Finding the pressure that gives Sc3InO6 (Pm) the wanted density

We want to find the pressure at which Sc3InO6 (Pm) has a density of 4.636 g/cm³, within 0.010 g/cm³. The runs are done with rev-vdW-DF2 in CP2K. Keep in mind that calculations are available only at 0, 2, 4 and 8 GPa, so the answer has to be one of these settings.

Starting at 0 GPa, we find 4.526 g/cm³.

So far the result is too low. Recall that pressure raises the density. Following that, we try 2 GPa next and obtain 4.582 g/cm³.

Drawing a straight line through the last two results, we expect the target at about 3.9 GPa. The nearest setting we can use is 4 GPa, and it gives 4.636 g/cm³.

This meets the target of 4.636 g/cm³ within the tolerance, so no further runs are needed.